The aim is to find the share of Si replaced by Hf for which Si2GeN4 (Pm) has a band gap of 1.65 eV, with a tolerance of 0.10 eV. Each run is a calculation with PBE in CP2K. The crystal structures were relaxed beforehand with a different method, PBEsol. Calculations are available only at the following settings: 0, 25, 50, 75 and 100 %.

At 50 %, the first run gives 2.01 eV. This value is too high. With only one run we cannot tell in which direction to move, so we try 0 % next and get 3.57 eV.

That moved away from the target, so we turn around and try 75 %, which gives 1.97 eV. A straight line through the last two runs reaches the target at about 90 %. The nearest setting available is 100 %, which gives 1.42 eV. No setting reaches the target. The neighbouring settings 75 % and 100 % give results on either side of 1.65 eV, but neither is within the tolerance. The closer one is 100 %, with 1.42 eV. A straight line between the two results reaches 1.65 eV at about 90 %.